Crystals with the zinc-blende structure screened for a prescribed density

Among 11 crystals with the zinc-blende structure, the one with a density of 4.04 g/cm³, within 0.20 g/cm³, is sought. The density is calculated with PBE in the unnamed plane-wave code for one candidate at a time. The following table gives the known mean atomic mass of every candidate.

```
candidate  mean atomic mass (u)
GaCd                         91
IrSe                        136
AuBi                        203
AuSb                        159
YN                           51
InF                          67
BBi                         110
AuAs                        136
NiSi                         43
WSe                         131
SiO                          22
```

Earlier results for crystals with the zinc-blende structure show that those with a higher mean atomic mass mostly have a higher density. This is used to guide the choice of candidates.

The calculation of SiO is carried out first and gives 2.54 g/cm³. This result is below the target, so a crystal with a higher mean atomic mass is taken next: YN, whose mean atomic mass is 51 u. It gives 4.65 g/cm³. A linear estimate from the last two results places the target near a mean atomic mass of 43 u. The closest remaining candidate is NiSi, at 43 u, which yields 4.22 g/cm³. With this result inside the tolerance, the crystal is identified as the one sought, after three runs.